# Choice of a crystal among crystals of space group R-3m by effective electron mass

Among 14 crystals of space group R-3m, which one reaches an effective electron mass of 0.90 mₑ within 0.03 mₑ? PBEsol calculations in VASP test one candidate at a time.

Earlier calculations give the minimum direct gap of each candidate:

\begin{tabular}{lr}
\hline
candidate & minimum direct gap (eV) \\
\hline
Ge5SnN8 & 1.320 \\
GaCuS2 & 1.389 \\
Ca2PBr & 1.702 \\
CsBiTe2 & 1.227 \\
NaCuBr2 & 1.250 \\
MgZn4O5 & 1.322 \\
Mg2SeS & 2.654 \\
CsScSe2 & 1.886 \\
BaPb3Se2S2 & 0.766 \\
NaCu3O2 & 1.283 \\
CsIF2 & 2.713 \\
LiAuBr2 & 1.135 \\
HfGe5N8 & 0.976 \\
Cs4AsF & 0.495 \\
\hline
\end{tabular}

Earlier results for crystals of space group R-3m show that those with a larger minimum direct gap mostly have a larger effective electron mass. This guides the choice among the candidates.

The calculation for Ge5SnN8 comes first and yields 0.18 mₑ.

This is too low, so the next candidate has a larger minimum direct gap: CsScSe2, at 1.886 eV. It gives 0.50 mₑ.

By a linear estimate, the target lies at a minimum direct gap of about 2.593 eV. The next candidate is Mg2SeS, nearest at 2.654 eV, with a result of 0.31 mₑ.

Against the rule of thumb, Mg2SeS moved the result away from the target. The minimum direct gap alone does not decide the outcome. Since the value lies below the target, CsIF2 is chosen next for its larger minimum direct gap of 2.713 eV. It yields 0.91 mₑ.

Its result meets the target of 0.90 mₑ within the tolerance, and the search among the crystals ends.